Among 10 crystals of two elements, I looked for one with an elastic constant C11 of 65 GPa to within 4 GPa. The calculations were done with r2SCAN+D3(BJ) in GPAW 26.7.0, one candidate at a time. We already have the volume per atom of each candidate from earlier calculations. I have listed them here:

| candidate | structure | volume per atom (Å³) |
|---|---|---|
| SiSe2 | I-42d | 25.4 |
| Li3P | Fm-3m | 12.7 |
| CdSe | NiAs type | 22.8 |
| SrB6 | Pm-3m | 10.4 |
| Rb2S | antifluorite | 38.2 |
| ZnCl2 | P4_2/nmc | 23.5 |
| AuBr | P4_2/ncm | 27.7 |
| ZnS | zinc blende | 19.2 |
| HgI | I4/mmm | 35.7 |
| TiSe2 | CdI2 type | 21.7 |

Earlier results for crystals of two elements show that those with a larger volume per atom mostly have a lower elastic constant C11, so I used that to guide the choice.

I started with Rb2S, which gave 31 GPa.

The value is too low, so the next choice was HgI, whose volume per atom is smaller at 35.7 Å³. It came out at 16 GPa.

The result for HgI did not follow the rule of thumb and moved away from the target. The volume per atom is clearly not the only thing that matters, so I kept going. Since the result is below the target, I moved to a smaller volume per atom and took SiSe2 (25.4 Å³), which gave 54 GPa.

A linear estimate from the last two results points to a volume per atom of about 22.4 Å³. I took CdSe, the nearest of those left with 22.8 Å³, and got 100 GPa.

From the two latest results, a straight line suggests a volume per atom of roughly 24.8 Å³. Among the remaining candidates, ZnCl2 is closest with 23.5 Å³. Its result was 65 GPa.

That matches the target of 65 GPa within the tolerance, so this is the crystal I was looking for. It took five runs to find it.